Setting the strain along [1-100] under uniaxial stress to reach a target uniaxial stress in Ti (P6/mmm)

Using PET-OMAD-S in UPET 0.3.1, we searched for the strain along [1-100] under uniaxial stress at which Ti (P6/mmm) has a uniaxial stress of 1.27 GPa, within 0.20 GPa. Only -1, -0.5, +0.5 and +1 % are available as settings for the runs.

We started at +0.5 %. This gives 0.76 GPa. It is known that more stretching needs more tensile stress. The result so far was too low, so the next setting was +1 %. This gave 1.55 GPa. Neither +0.5 % nor +1 % gives a result within the tolerance, although the two settings are neighbours and the target of 1.27 GPa lies between their results. The best result is 1.55 GPa, for +1 %. A straight line through both results reaches the target at roughly +0.82 %.